### Which biaxial strain in the (001) plane gives CaTiPb2O6 (P4mm) the wanted minimum direct gap

This search sought the biaxial strain in the (001) plane giving CaTiPb2O6 (P4mm) a minimum direct gap of 3.04 eV, within 0.01 eV. All runs used HSE06 with VASP. All structures were taken from prior relaxations with r2SCAN. Runs were possible only at -0.75, 0, +0.75 and +1.5 %.

At −0.75 %, the first run gave 3.13 eV. Since the opening run sat at the edge of the available settings and came out too high, only one direction was left to search. +0.75 % followed and returned 3.04 eV. This was close enough to 3.04 eV to end the search. In total it took two runs.